**K2SnCl6 (P4/mnc): reaching a target minimum direct gap by varying the strain along [001] under uniaxial stress**

The aim is a minimum direct gap of 3.349 eV for K2SnCl6 (P4/mnc), within 0.010 eV, by changing the strain along [001] under uniaxial stress. Each setting was calculated with r2SCAN, using VASP 6.6.1. Keep in mind that we can only run the calculations at -3, -1.5, 0, +1.5 and +3 %, so the answer has to be one of those settings.

At 0 %, the starting point, the result is 3.256 eV.

That is too low, and one run alone does not tell which way to go, so the second run is at -3 %. It gives 3.138 eV.

Drawing a straight line through the last two results puts the target at roughly +2.4 %. The closest setting I could use is +3 %, and it gives 3.346 eV.

This is close enough to the target of 3.349 eV, and the search ends after three runs.